Among 10 crystals that contain scandium, one with an elastic constant C13 of 39 GPa, within 3 GPa, was sought. Each candidate was calculated in turn with SevenNet-0 in SevenNet. Earlier calculations had already given the volume per atom for every candidate, as shown in the following table.

| candidate | structure | volume per atom (Å³) |
|---|---|---|
| Sc3InO6 | R3 | 12.30 |
| Sc2SeO2 | I4/mmm | 14.98 |
| ScAl2InO6 | P-3m1 | 10.94 |
| LuSc2AlO6 | R3 | 11.52 |
| ScFeBiSbO6 | R3 | 13.74 |
| ScCuS2 | R-3m | 21.90 |
| ScInCdO4 | R3m | 14.21 |
| Sc4InN5 | R-3m | 11.73 |
| Sc3In2N5 | R-3m | 11.98 |
| Lu5Sc3Te | P-62m | 26.95 |

In earlier results for crystals that contain scandium, those with a larger volume per atom mostly had a lower elastic constant C13, and this trend guided the search.

First, Sc4InN5 was calculated, giving 103 GPa. The result was above the target, and the next candidate was chosen with a larger volume per atom. This was ScCuS2 (21.90 Å³), which gave 51 GPa. This was too high, so a crystal with a larger volume per atom came next: Lu5Sc3Te, with a volume per atom of 26.95 Å³. It gave 40 GPa. The search ended here, since this crystal was the one being looked for.